Which of 10 crystals of space group C2/c has a density of 16.1 g/cm³, within 0.2 g/cm³? To answer this, the candidates are calculated one at a time with PBE in VASP.

For each candidate, the known mean atomic mass is listed below.

```
candidate  mean atomic mass (u)
NaH3                          7
Ta                          181
SbP2                         61
Sr                           88
ZnSiP2                       39
NbC2                         39
Sn                          119
SbO2                         51
Li                            7
Nb2PtSe5                     97
```

Among crystals of space group C2/c, the mean atomic mass and the density mostly rise together. So a higher mean atomic mass points to a higher density. This guides the next choice.

Sn is the first candidate. Its density is 6.8 g/cm³. This falls short of the target. The next crystal, Ta, has a higher mean atomic mass of 181 u. Its result is 16.1 g/cm³. So this crystal meets the target of 16.1 g/cm³. The search stops.